# Selection by band gap among crystals that contain bismuth

Target for this search: a band gap of 2.323 eV, within 0.100 eV, among 12 crystals that contain bismuth. The candidates are calculated one by one with HSE06@PBE in GPAW 26.7.0. Prior to these calculations, all structures had been relaxed using PBE+D3(BJ).

The mean atomic mass is already known for every candidate and is listed below.

```
candidate,structure,mean atomic mass (u)
InBiSe3,R3m,112.14
BiSbTeS2,P2/m,104.49
BiClO,P4/nmm,86.81
InBi2SbTe3Se3,Cm,127.43
Bi4Se3SCl4,Pm,103.89
Bi2Sb2Te5Se,Cm,137.85
AuBiAsI,R3m,151.94
InBiSe3,C2/m,112.14
Bi2BrClO2,Imma,94.22
NbBiBr8,C2/m,94.11
Bi5SbTe9,Cm,154.34
BiSbTe2S,Cm,123.60
```

In earlier work on crystals that contain bismuth, crystals with a higher mean atomic mass have mostly shown a smaller band gap. The next candidate is chosen with this in mind.

The search began with AuBiAsI. Its band gap came out as 0.512 eV.

Too low. Following the rule of thumb, InBiSe3 (R3m) was chosen next for its lower mean atomic mass of 112.14 u, and it gave 0.855 eV.

As the value is too low, the search moved to a lower mean atomic mass, choosing BiClO (86.81 u). The calculation gave 3.627 eV.

The straight line through the two latest results met the target at a mean atomic mass of about 98.73 u, and Bi2BrClO2, at 94.22 u, was the nearest candidate left. It gave 3.228 eV.

The result exceeds the target. The next candidate is therefore BiSbTeS2, whose mean atomic mass is higher at 104.49 u. Its result was 1.301 eV.

Drawing a straight line through the previous two results pointed to a mean atomic mass of about 99.04 u. Among those left, Bi4Se3SCl4 (103.89 u) was closest. Its result was 2.357 eV.

The result matches the target of 2.323 eV, so this is the crystal that was looked for. The search took six runs.